We look for the pressure that brings the lattice parameter a of GaInAsP (Pmm2) to 4.0341 Å, within 0.0020 Å, using PBEsol calculations in Quantum ESPRESSO. Only the settings 0, 0.5, 1 and 2 GPa are available for calculation.

Starting at 0 GPa, we get 4.0535 Å.

The current value is too high. It is known that pressure usually shortens the lattice parameters, so the search shifts to 0.5 GPa and finds 4.0434 Å.

A linear estimate places the target around 0.96 GPa. We take the nearest setting, 1 GPa, and obtain 4.0338 Å.

This result lies close enough to the target of 4.0341 Å, and the search ends after three runs.